This search covers 11 crystals of space group Pmn2_1 and targets a minimum direct gap of 0.65 eV within 0.10 eV. The minimum direct gap is calculated for each candidate in turn, with PBEsol in VASP.

From earlier calculations, the candidates have the following values of formation energy.

```
candidate   formation energy (eV/atom)
AgSbF4                          −1.819
TaAsO4                          −2.056
MgCdSe2                         −0.885
CsRbPb2Cl6                      −1.536
CdSe4S                           0.011
CsRbPb2I6                       −1.189
KLaC2O6                         −2.240
YTaO4                           −3.177
CsRbPb2Br6                      −1.412
ScGaO3                          −2.568
OsSnS                           −0.233
```

In earlier results for crystals of space group Pmn2_1, candidates with a higher formation energy were mostly those with a smaller minimum direct gap. This informs which one we try next.

The first candidate is TaAsO4, with a minimum direct gap of 2.17 eV. The result is above the target. Next is CsRbPb2I6, with a higher formation energy of −1.189 eV/atom, giving 2.39 eV. Against expectation, CsRbPb2I6 moved the result away from the target. The formation energy is clearly only part of the picture, and we continue. To bring the value down, the search moves to a higher formation energy and takes CdSe4S (0.011 eV/atom), which gives 0.70 eV. This crystal is the one we were looking for, and the search ends here after three runs.